For SiC (R3m), the shear strain between [0001] and [1-100] is varied until the band gap reaches 1.547 eV within 0.020 eV. All runs use LDA in SIESTA. The crystal structures were relaxed beforehand with a different method, PBEsol. The set of permitted settings is limited to 0, +1.12, +2.25 and +3.38 %.

A first calculation at +2.25 % gives 1.514 eV. The result lies below the target. To find the direction, a second run at +3.38 % is needed, and it gives 1.421 eV. The result moved away from the target, so the search turns to +1.12 %, on the other side. It gives 1.603 eV. Between +1.12 % and +2.25 % the result passes the target of 1.547 eV, but both values stay outside the tolerance and no further setting is available. The best result is 1.514 eV, at +2.25 %. A straight line through the two results reaches the target at about +1.8 %.